I looked for the share of Zn replaced by Cu that brings the lattice parameter c of Zn4SiSn3P8 (C2) to 7.887 Å, within 0.010 Å, using r2SCAN in VASP and trying one setting after another. Runs are possible only at 0, 25, 50, 75 and 100 %, so that is the set of settings to choose from.

The first setting was 75 %, with a result of 7.713 Å. Since the result was too low and one point alone gives no direction, I added a run at 100 %, which came out at 7.690 Å. Moving to the other side, to 50 %, was the next step, since the last one had gone the wrong way. The result there was 7.778 Å. The change was in the right direction, only too small, so I moved further to 0 %. That gave 7.892 Å. Since this lies within the tolerance, the search was complete after four runs.